We search 9 crystals of four elements for one with a volume per atom of 15.060 Å³ to within 0.600 Å³. Candidates are calculated one after another using HSE06 in VASP.

As a guide, the known values of the mean atomic mass are listed below for each candidate.

| candidate | structure | mean atomic mass (u) |
|---|---|---|
| In2Cu2Te3S | C2 | 96.45 |
| In6TeSe2S12 | I4/m | 64.72 |
| Al7GaP4N4 | P1 | 27.41 |
| InAgTeSe | Pc | 107.32 |
| GaCdAsSe | R3m | 84.01 |
| SrGe2PbO6 | R-3m | 53.61 |
| Mg2AlCuS4 | I-42m | 33.42 |
| Bi2SbAs5Te6 | Pm | 119.99 |
| Ba2LaRuO6 | R-3 | 61.06 |

Earlier results for crystals of four elements show that those with a higher mean atomic mass mostly have a larger volume per atom. This tendency guides the choice among the candidates. For In2Cu2Te3S, the first candidate, the volume per atom comes out as 27.956 Å³. The result lies above the target. Moving to a lower mean atomic mass, we calculate Al7GaP4N4 (mean atomic mass 27.41 u) and find 14.770 Å³. This value agrees with the target of 15.060 Å³ within the tolerance, so this crystal is the one looked for.